### Finding a given band gap among crystals that contain cadmium

I looked for a crystal among 13 crystals that contain cadmium with a band gap of 0.80 eV within 0.07 eV, calculating one candidate at a time with r2SCAN in GPAW.

Earlier calculations already give the formation energy of every candidate. They are listed below.

\begin{tabular}{lrr}
\hline
candidate & structure & formation energy (eV/atom) \\
\hline
Cd6TeSe4S & Cm & -0.7229 \\
GaInCdS4 & Ama2 & -0.8123 \\
Cs2CdPbCl6 & P4/mmm & -1.7694 \\
Zn2CdHg3Se6 & P3m1 & -0.5148 \\
HgCdTe2 & Pmc2\_1 & -0.3878 \\
CaCd & CsCl type & -0.3708 \\
CdSe & P3\_221 & -0.6652 \\
ZnCd3TeSe2S & Cm & -0.7165 \\
Cd3SnS4 & Pm-3m & -0.6409 \\
Ba2CdGeO5 & Pmm2 & -2.0061 \\
CdPtTeSe & P4/mmm & -0.2870 \\
Cd2SiGeO6 & P2\_1/c & -1.8056 \\
ZnCd3Te4 & Amm2 & -0.5535 \\
\hline
\end{tabular}

The choice of candidates rests on earlier results for crystals that contain cadmium: those with a higher formation energy mostly have a smaller band gap.

I started with Cd2SiGeO6. Its band gap comes out as 2.61 eV. Since the value is too high, the next choice is Zn2CdHg3Se6, whose formation energy is higher at -0.5148 eV/atom. The result is 0.16 eV. A straight line through the last two results puts the target at a formation energy of about -0.8520 eV/atom. Of those left, GaInCdS4 comes nearest (-0.8123 eV/atom), and it gives 1.67 eV. The last two results give a linear estimate of about -0.6409 eV/atom for the formation energy. Among the remaining candidates, Cd3SnS4 is nearest at -0.6409 eV/atom. It gives 0.00 eV. The linear estimate from the last two results is a formation energy of about -0.7230 eV/atom. The closest remaining candidate is Cd6TeSe4S, at -0.7229 eV/atom, giving 0.85 eV. This is the crystal in question. The search is finished after five runs.